The pressure at which the lattice parameter b of Al3GaAu2 (Pmmm) reaches 3.9636 Å, within 0.0070 Å, is sought by calculations with PET-OMAD-S in UPET. No settings other than 0, 3, 6 and 9 GPa were considered in the runs.

The search is started at 0 GPa, which gives 4.0156 Å.

The result is too high, and pressure usually shortens the lattice parameters. The next setting is therefore 6 GPa, for which 3.9152 Å is obtained.

Linear estimation from the last two results gives about 3.1 GPa. At 3 GPa, the nearest setting available, 3.9634 Å is obtained.

The target is thus met within the tolerance after three runs.